We search 10 crystals that contain chromium for one whose density equals 4.60 g/cm³ within 0.10 g/cm³. Each candidate requires a calculation with LDA, carried out in CP2K. The candidates and their known mean atomic mass are as follows.

| candidate | structure | mean atomic mass (u) |
|---|---|---|
| Cr3B4 | Immm | 28.5 |
| CrP | NiAs type | 41.5 |
| CrFeB8 | C2/m | 19.4 |
| CrO2 | P4_2/mnm | 28.0 |
| CrSi2 | P6_422 | 36.1 |
| CrMoO6 | P4/mmm | 30.5 |
| CrSBr | Pmmn | 54.7 |
| Cr4GaTlC2 | P-6m2 | 63.3 |
| CrTe | NiAs type | 89.8 |
| ZrCr2MoN4 | P-3m1 | 43.4 |

Earlier results for crystals that contain chromium show that those with a higher mean atomic mass mostly have a higher density. This guides the choice of the next candidate.

Starting with Cr3B4, the density is found to be 6.24 g/cm³. Too high. We move to a lower mean atomic mass and take CrFeB8, whose mean atomic mass is 19.4 u. The result is 4.57 g/cm³. The result falls within the tolerance, and the search among the crystals stops here after two runs.